**Finding the thickness of a film with (111) faces that gives Fe (bcc) a chosen mean nearest-neighbour distance**

This search looks for the thickness of a film with (111) faces that gives Fe (bcc) a mean nearest-neighbour distance of 2.3781 Å, to within 0.0004 Å. Each run is a PET-OMat-S calculation in UPET. Calculations are available only at 4.1, 4.9, 5.7 and 6.6 Å.

A first calculation at 6.6 Å yields 2.3827 Å. A result that is too high at an extreme setting leaves settings on one side only. The search therefore continued with 5.7 Å. This run gave 2.3789 Å. The direction was right, but the step was too short. A run at 4.9 Å follows. The result is 2.3780 Å. The result lies within the tolerance. No further runs were needed.

The runs are collected in the table below. They are listed in the order in which they were carried out.

```
thickness (Å)  mean nearest-neighbour distance (Å)
6.6                                         2.3827
5.7                                         2.3789
4.9                                         2.3780
```